Selecting among point defects in crystals that contain selenium by change in volume per atom

There are 10 point defects in crystals that contain selenium to choose from. We look for one with a change in volume per atom of -3.48 %, within 0.20 %, calculating one candidate at a time with SevenNet-l3i5 in SevenNet 0.13.0. The following table gives the distance to the site's neighbours of the candidates. The values come from earlier calculations.

```
candidate,crystal structure,defect,mean distance to neighbours (Å)
MgSn2Se2S,P-3m1,"Cl-doped, cell of 24 atoms",3.05
Cu3PSe4,Pmn2_1,"Co-doped, cell of 32 atoms",2.31
YSe,rock salt,"P-doped, cell of 32 atoms",2.76
Ge3TeSeS,Cm,"P-doped, cell of 24 atoms",2.49
Li3PSe4,I-42m,"Pb-doped, cell of 32 atoms",2.93
Mg4TeSe3,R3m,"As-doped, −3% biaxial strain in the (0001) plane, cell of 32 atoms",2.48
InAgSe2,I-42d,"Zn-doped, cell of 32 atoms",2.54
CdHgTeSe,R3m,"Bi-doped, cell of 28 atoms",2.89
PdSe2,Pa-3,"Ag-doped, cell of 24 atoms",2.79
MgZnSe2,Cm,6.25% N,2.02
```

Among point defects in crystals that contain selenium, a larger distance to the site's neighbours has mostly gone with a larger change in volume per atom in earlier results. The search uses this to choose among the candidates. Starting with Zn-doped InAgSe2, we obtain -0.46 %. Too high a result points to a crystal with a smaller distance to the site's neighbours. The choice is MgZnSe2 with 6.25% N, with 2.02 Å. It yields -3.40 %. This value is close enough to the target of -3.48 %. The search among the crystals ends here.